Finding a crystal with a target mean nearest-neighbour distance among crystals of space group Pbcn

The task is to find which of 14 crystals of space group Pbcn reaches a mean nearest-neighbour distance of 2.5451 Å ±0.0300 Å. Candidates are run one by one with MACE-MPA-0 in MACE.

Candidates and their known mean atomic mass:

| candidate | mean atomic mass (u) |
|---|---|
| Al2O3 | 20.39 |
| SnO2 | 50.24 |
| Ga2O3 | 37.49 |
| HfO2 | 70.16 |
| W2C | 126.56 |
| Y2S3 | 54.80 |
| ScTaO4 | 48.32 |
| VS2 | 38.35 |
| YTaO4 | 55.64 |
| La2O3 | 65.16 |
| PbSe2 | 121.71 |
| GeSe2 | 76.86 |
| SnS2 | 60.94 |
| Y2O3 | 45.16 |

Earlier results for crystals of space group Pbcn show that a higher mean atomic mass mostly goes with a larger mean nearest-neighbour distance, which guides the choice here. I started with Al2O3. Its mean nearest-neighbour distance comes out as 1.8736 Å. As the value fell short of the target, GeSe2, whose mean atomic mass is higher at 76.86 u, was calculated next and gave 2.5258 Å. That is the one, so no further candidates need to be checked.